Searching films with (010) faces for one with the wanted electron affinity

To find which of 10 films with (010) faces has an electron affinity within 0.05 eV of 4.81 eV, I calculated the candidates in turn with r2SCAN, using VASP 6.6.1.

From earlier calculations, the band gap of each candidate is already known:

```
candidate         crystal structure    film  band gap (eV)
AlIn2SbP2(010)                 Imm2   4.3 Å          1.247
OsP2(010)                      Pnnm  11.8 Å          0.748
CaH2(010)                      Pnma   7.1 Å          3.692
ZnCdTe2(010)                     Cm   4.4 Å          2.563
MgZnO2(010)                      Cm   4.9 Å          2.612
BiSI(010)                      Pnma   4.2 Å          2.637
Zn2CdHg3Te6(010)                 Cm  20.1 Å          0.955
ZnInAgTe3(010)                   Cm   8.9 Å          1.570
ZnHg2Te3(010)                  Imm2  13.8 Å          0.908
Al5SbAs2P2(010)                Imm2   8.1 Å          0.924
```

The choice was guided by earlier results on films with (010) faces: those with a larger band gap mostly have a smaller electron affinity. First up was ZnInAgTe3(010), at 3.76 eV. As the last result was too low, the search moved to a smaller band gap and took OsP2(010) (0.748 eV), giving 4.81 eV. That makes this the crystal I was after, matching 4.81 eV closely enough.